This entry looks for the strain along [010] under uniaxial stress at which TiSi (Pnma) has a mean nearest-neighbour distance of 2.464 Å, within 0.001 Å. The runs use MACE-MPA-0 in MACE. No setting other than -1.5, 0, +1.5 and +3 % is open for a run.

The search starts at 0 %. The result there is 2.456 Å. A value that is too low calls for a change of setting. It is known that stretching a crystal usually moves its atoms apart. This points to +3 %. With +3 %, the value is 2.473 Å. The last two points, joined by a straight line, meet the target at about +1.4 %. The closest setting on offer is +1.5 %. There the value is 2.464 Å. The search ends here, after three runs. The result is within the tolerance.